The task is to find, among 11 crystals that contain magnesium, one whose elastic constant C11 equals 85.97 GPa to within 2.00 GPa. Candidates are calculated one after another with r2SCAN, using VASP. Earlier calculations provide the mean nearest-neighbour distance of each candidate, as listed below.

\begin{tabular}{lrr}
\hline
candidate & structure & mean nearest-neighbour distance (Å) \\
\hline
MgHgSe2 & P-4m2 & 2.5995 \\
Mg3Se2S & I-4m2 & 2.5153 \\
YbMg2Sb2 & P-3m1 & 2.9214 \\
MgBeHg2Te4 & P3m1 & 2.6868 \\
Mg3Be2Se4S & I-4m2 & 2.3893 \\
Mg3Bi & Cu3Au type & 3.2332 \\
MgO & P4\_2/mnm & 1.9486 \\
Mg3Hg2S5 & I-4m2 & 2.4840 \\
Mg2HgSeS2 & P3m1 & 2.5007 \\
Mg3Sb2 & P-3m1 & 2.8793 \\
SrMgSi & P4/nmm & 2.9737 \\
\hline
\end{tabular}

Previous results for crystals that contain magnesium reveal that the mean nearest-neighbour distance and the elastic constant C11 tend to move in opposite directions, those with a larger mean nearest-neighbour distance mostly having a lower elastic constant C11. This helps to narrow the search.

1. Calculated first, MgBeHg2Te4 has an elastic constant C11 of 59.83 GPa.
2. The result falls short of the target, and the search turns to a smaller mean nearest-neighbour distance. The choice is Mg3Be2Se4S, at 2.3893 Å, which yields 107.18 GPa.
3. The target should lie near a mean nearest-neighbour distance of 2.5226 Å, by a straight line through the last two results. Mg3Se2S has 2.5153 Å, the nearest value left. The calculation gives 85.77 GPa.

That matches the target of 85.97 GPa, so this crystal is the one being looked for.